This search asks which biaxial strain in the (010) plane gives Si2N2O (Cmc2_1) a band gap of 6.995 eV, with a tolerance of 0.030 eV. The answer comes from a series of calculations with mBJ in VASP. For these calculations we started from crystal structures that had been relaxed with PBEsol. Only -1.2, 0, +1.2 and +2.4 % are available as settings for the runs, and any answer must be chosen from among them.

We begin with a first run at 0 %, which gives 6.779 eV. That lies below the target, and one run alone cannot tell us the direction. A second run at +1.2 % gives 6.557 eV.

The last two runs define a straight line that crosses the target at around -1.2 %. At -1.2 %, the closest setting to that, the result is 6.979 eV. That result is close enough to the target, 6.995 eV, and the search ends after three runs.